## Finding the biaxial strain in the (001) plane at which YAl3O6 (C2/m) reaches a set band gap

Aim: find the biaxial strain in the (001) plane at which the band gap of YAl3O6 (C2/m) reaches 6.495 eV, within 0.020 eV. Calculations with HSE06@PBE in GPAW 26.7.0 answer this. The crystal structures were relaxed beforehand with r2SCAN, a different method. The choice of setting is limited to -3.6, -2.4, -1.2 and 0 %.

The search starts at 0 %. The result is 6.327 eV. The first run used a setting at one end of the range. Its value was too low. Only settings on one side remain. The next run uses -1.2 %. It gives 6.508 eV.

The target 6.495 eV is met within the tolerance. The search ends here. Interpolating between runs, the setting for exactly 6.495 eV is about -1.11 %.